Screening of crystals of space group Immm for lattice thermal conductivity at 300 K

The search seeks, among 9 crystals of space group Immm, one with a lattice thermal conductivity at 300 K of 3.1 W/(m K) to within 0.3 W/(m K), calculating each candidate in turn with PET-OMAD-S in UPET. Known values of mean atomic mass for the candidates are as follows.

| candidate | mean atomic mass (u) |
|---|---|
| ZrTiGe2O8 | 34.36 |
| K2PdSe2 | 68.51 |
| Cs2PtS2 | 105.00 |
| K2PtS2 | 67.48 |
| Mg3Zn2O5 | 28.37 |
| ZrHf2TiO8 | 52.01 |
| Mg3Cd2O5 | 37.77 |
| K2PdS2 | 49.75 |
| ZrTiSi2O8 | 26.94 |

In earlier results for crystals of space group Immm, those with a higher mean atomic mass mostly showed a lower lattice thermal conductivity at 300 K. Candidates are chosen with this in mind.

Starting with ZrTiSi2O8, the result is 9.0 W/(m K). Too high, so the search turns to a higher mean atomic mass, choosing K2PdSe2 (68.51 u), which gives 2.0 W/(m K). From the last two results, a linear estimate gives a mean atomic mass of about 61.98 u. The closest candidate left is K2PtS2 (67.48 u), which gives 3.0 W/(m K). The search ends here, as this crystal fulfils the requirement.